This section determines the thickness of a hydrogen-capped film with (110) faces at which the band gap of GeSn (zinc blende) reaches 0.55 eV, within 0.06 eV, using PBE calculations in GPAW. Runs can be carried out at 4.4, 6.6, 8.8 and 11 Å, and at no other setting.

The search begins at 4.4 Å, where the result is 1.42 eV.

The value from the first run, made at the end of the available range, is too high. The search accordingly moves to the settings that remain on one side, beginning with 8.8 Å, which gives 0.56 eV. This is within the tolerance, and the search ends after two runs.